Search over biaxial strain in the (110) plane for InAlSb2 (P-4m2). Target band gap: 0.230 eV ± 0.010 eV. Method PBEsol, program VASP. The grid of settings is fixed at -1, 0, +1 and +2 %, so every run has to use one of these.

The first calculation, at 0 %, returns 0.487 eV. Result too high, direction unknown. At +1 %: 0.359 eV. The last two runs put the target at about +2.0 % on a straight line. The closest setting, +2 %, gives 0.234 eV. At +2 % the result, 0.234 eV, meets the target of 0.230 eV.